Which pressure brings the volume per atom of HfTiPb2O6 (P4/mmm) to 12.83 Å³, within 0.03 Å³, can be answered with PBEsol calculations in GPAW 26.7.0, and that is what was done here. The calculations can only be done at 0, 2, 4 and 8 GPa, not at values in between.

The first run, at 8 GPa, gives 12.59 Å³. The value so far is too low, and since pressure lowers the volume per atom, the next setting to try is 2 GPa, which gives 12.97 Å³. A straight line through the last two runs reaches the target at about 4.2 GPa. The nearest available setting is 4 GPa, which gives 12.83 Å³. That is within the tolerance of the target, so the search stops here.